Candidates among crystals that contain mercury for a required effective electron mass

Among 10 crystals that contain mercury, the one with an effective electron mass of 0.12 mₑ, within 0.01 mₑ, was sought. The effective electron mass was calculated for one candidate at a time with PBEsol in VASP.

For each candidate, the band gap is known from previous calculations and is shown in the table below.

```json
[
  {"candidate": "Be3HgSeS3", "structure": "P3m1", "band gap (eV)": 1.14},
  {"candidate": "Mg2Hg2SeS3", "structure": "Fmm2", "band gap (eV)": 0.90},
  {"candidate": "Na2HgI4", "structure": "P-42m", "band gap (eV)": 1.94},
  {"candidate": "MgHgGeSnO6", "structure": "R3", "band gap (eV)": 1.26},
  {"candidate": "Cd2HgF6", "structure": "C2/m", "band gap (eV)": 1.96},
  {"candidate": "ZnHgS2", "structure": "Pmn2_1", "band gap (eV)": 0.46},
  {"candidate": "TiHgO3", "structure": "Imma", "band gap (eV)": 1.28},
  {"candidate": "BeHgS2", "structure": "P-4m2", "band gap (eV)": 1.10},
  {"candidate": "Mg3Hg3Se5S", "structure": "P31m", "band gap (eV)": 0.35},
  {"candidate": "Mg3Zn3Cd4Hg2S12", "structure": "P31m", "band gap (eV)": 1.24}
]
```

For crystals that contain mercury, earlier results indicate that the effective electron mass is mostly larger where the band gap is larger. This was taken into account when the candidates were chosen.

A value of 0.15 mₑ was obtained for the first candidate, Mg3Zn3Cd4Hg2S12. This result is too high, so a candidate with a smaller band gap was taken next: Be3HgSeS3, with a band gap of 1.14 eV. It gave 0.29 mₑ. The calculation for Be3HgSeS3 contradicted the rule of thumb by moving away from the target. Other factors besides the band gap are therefore involved, and the search was continued. A crystal with a smaller band gap was needed after this high value, and ZnHgS2, at 0.46 eV, was calculated, giving 0.08 mₑ. As the value fell short of the target, Mg2Hg2SeS3, whose band gap is larger at 0.90 eV, was calculated next and gave 0.12 mₑ. The result matches the target of 0.12 mₑ, and the search among the crystals was ended.